Search among crystals of space group R3m for a given mean nearest-neighbour distance

The question is which of 14 crystals of space group R3m reaches a mean nearest-neighbour distance of 1.9247 Å, within 0.0400 Å. Candidates are calculated one after another using PBE in ABINIT 10.8.3. The table gives the mean atomic mass of each candidate, known in advance.

| candidate | mean atomic mass (u) |
|---|---|
| MgCdTeS | 74 |
| Mg2AsBr | 51 |
| NaSbSeS | 64 |
| CsGeBr3 | 89 |
| GaAlN2 | 31 |
| BaHfO2F2 | 64 |
| GaInSbAs | 95 |
| MgAlInO4 | 33 |
| NaAsSeS | 52 |
| InBP2 | 47 |
| NaPSeS | 41 |
| ZrTiPb2O6 | 65 |
| NaBiSeS | 86 |
| TaAlWC | 101 |

For crystals of space group R3m, earlier calculations found a larger mean nearest-neighbour distance mostly where the mean atomic mass is higher. The next candidate is picked on that basis.

A first calculation for TaAlWC gives 2.3168 Å. That is too high, so the next candidate should have a lower mean atomic mass: MgCdTeS, with 74 u, which gives 2.6263 Å. Contrary to the rule of thumb, MgCdTeS moved away from the target, so the mean atomic mass is not all that matters. The search continues. Since the value is too high, GaAlN2 is tried next for its lower mean atomic mass of 31 u. It gives 1.9193 Å. Found after three runs: this crystal is within the tolerance of the target value.